**Finding the share of Zn replaced by Hg at which ZnCd3S4 (Cm) has the desired lattice parameter c**

Runs with PET-OMat-S in UPET were used to locate the share of Zn replaced by Hg at which the lattice parameter c of ZnCd3S4 (Cm) equals 7.18 Å to within 0.01 Å. Only 0, 33.3, 66.7 and 100 % are available as settings for the runs.

A first calculation at 0 % returns 7.13 Å.
The opening run was at the limit of the settings and gave too low a value. All other settings are therefore on the same side, and 66.7 % came next. It returned 7.23 Å.
Linearly, the last two runs point to about 33 %. The nearest setting is 33.3 %, and the calculation there gives 7.18 Å.
That is within the tolerance, so the search stops here.